Al2InBN4 (P-42m): choosing the strain along [001] under uniaxial stress to obtain a given elastic constant C33

Calculations with Quantum ESPRESSO 7.5, using PBEsol, are employed to determine the strain along [001] under uniaxial stress at which the elastic constant C33 of Al2InBN4 (P-42m) equals 295.12 GPa to within 1.00 GPa. Calculations are, however, available only at -2, -1, 0, +1 and +2 %, so the answer must be drawn from these settings alone.

Starting at 0 %, one obtains 307.63 GPa.
To learn how the value responds, a second calculation is carried out at +1 %, the first having come out too high. It yields 312.95 GPa.
A linear estimate from the last two points places the target near -2.4 %, so the next run is at -2 %, the closest setting available. It gives 295.73 GPa.
This falls within the tolerance, and the search concludes after three runs.